### Searching crystals that contain cobalt for a chosen density of states near the Fermi level

Calculations with PBE in Quantum ESPRESSO are used to find which of 13 crystals that contain cobalt has a density of states near the Fermi level of 1.0 states/eV per atom. Candidates are taken one by one, and a deviation of up to 0.1 states/eV per atom is accepted.

Earlier calculations give the mean nearest-neighbour distance for each candidate, as listed below.

```json
[
  {"candidate": "MnCoNi3Pd3 (P-4m2)", "mean nearest-neighbour distance (Å)": 2.5722},
  {"candidate": "TiCoRuMo (Pmmm)", "mean nearest-neighbour distance (Å)": 2.6521},
  {"candidate": "TiAlCoPt (Pmmm)", "mean nearest-neighbour distance (Å)": 2.6233},
  {"candidate": "Co2RuSi6 (P-3m1)", "mean nearest-neighbour distance (Å)": 2.3073},
  {"candidate": "Co3Cu (P-6m2)", "mean nearest-neighbour distance (Å)": 2.4669},
  {"candidate": "FeCoNiPd (Pmmm)", "mean nearest-neighbour distance (Å)": 2.5681},
  {"candidate": "CoPdRuSi6 (I4mm)", "mean nearest-neighbour distance (Å)": 2.3824},
  {"candidate": "Co6PbSb (P4/mmm)", "mean nearest-neighbour distance (Å)": 2.6208},
  {"candidate": "Ga2Fe3Co3C (P4mm)", "mean nearest-neighbour distance (Å)": 2.1768},
  {"candidate": "Ta2Co3Mo3 (Amm2)", "mean nearest-neighbour distance (Å)": 2.5796},
  {"candidate": "CoRuSi4 (P4/mmm)", "mean nearest-neighbour distance (Å)": 2.3363},
  {"candidate": "CoO (P4_2/mmc)", "mean nearest-neighbour distance (Å)": 1.8789},
  {"candidate": "CoNi2Mo (F-43m)", "mean nearest-neighbour distance (Å)": 2.4957}
]
```

The search relies on a trend seen in earlier results for crystals that contain cobalt. Those with a larger mean nearest-neighbour distance mostly have a higher density of states near the Fermi level.

First comes CoNi2Mo, with a density of states near the Fermi level of 1.2 states/eV per atom. That is too high, so the next candidate has a smaller mean nearest-neighbour distance: CoPdRuSi6, with 2.3824 Å. It gives 0.4 states/eV per atom. A linear estimate through the last two points gives a mean nearest-neighbour distance of about 2.4674 Å. The nearest candidate still untried is Co3Cu, at 2.4669 Å, and it gives 1.0 states/eV per atom. This crystal meets the target, which ends the search after three runs.